For SiC (zinc blende), the task is to locate the volume per atom that gives a pressure of −12.5 GPa, with a tolerance of 2.0 GPa. The runs are done with r2SCAN+rVV10 in VASP. We cannot choose the setting freely, because runs are possible only at 6.483, 10.305, 10.346, 10.614 and 10.966 Å³.

The search begins at 10.346 Å³, where the value is −1.2 GPa. As a smaller volume means a higher pressure, and the present value is too high, the search moves towards 10.966 Å³. With this setting we obtain −12.9 GPa. This is within the tolerance of the target, so the search ends here. If we interpolate between the runs, the value −12.5 GPa itself is reached at roughly 10.9448 Å³.